Tuning the mean nearest-neighbour distance of Ag2AuSn3 (Fmm2) by strain along [100] under uniaxial stress

The aim is to find the strain along [100] under uniaxial stress at which Ag2AuSn3 (Fmm2) has a mean nearest-neighbour distance of 2.8631 Å to within 0.0009 Å. Each run is a PBE+D3(BJ) calculation in CP2K. The accessible settings are limited to -3, -2, -1 and 0 %.

Starting from 0 % gives 2.8692 Å. Because stretching a crystal usually moves its atoms apart, a value that is too high points to -2 % as the next setting. That run gives 2.8570 Å. The last two runs, joined by a straight line, point to about -1.0 %. At -1 %, the nearest setting available, the result is 2.8629 Å. That matches the target of 2.8631 Å within the tolerance, and the search stops here.